Calculations with PBE in VASP 6.6.1 were used to find the biaxial strain in the (100) plane at which the electronic permittivity of SiGeO4 (Cmmm) came to 3.87, to within 0.01. Runs were available for -1, -0.5, 0, +0.5 and +1 %, and only for these.

The run at 0 % came first and yielded 3.94. Since the result was too high and a single run gave no direction, a second run followed at −0.5 %. The result was 3.91. Taking a straight line through the previous two runs, the target lay at about −1.17 %. −1 % was the nearest setting available and gave 3.87. This lay close enough to 3.87, and the search was ended after three runs.